Finding the pressure that gives LiNbO3 (R3c) the wanted volume per atom

Let's find, for LiNbO3 (R3c), the pressure at which the volume per atom is 9.4 Å³, allowing 0.1 Å³ either way. The calculations are done with PET-OMAD-S in UPET. Here the choice is fixed in advance: a run is possible at 0, 4, 8 and 16 GPa and at no other setting.

Starting with 0 GPa, the result is 10.5 Å³. So far the result is too high. We know that pressure lowers the volume per atom. That points us to 8 GPa, which comes out at 9.9 Å³. A straight line through the last two runs hits the target at about 14.7 GPa. The nearest available setting is 16 GPa, and there we get 9.4 Å³. That is within the tolerance, so we stop.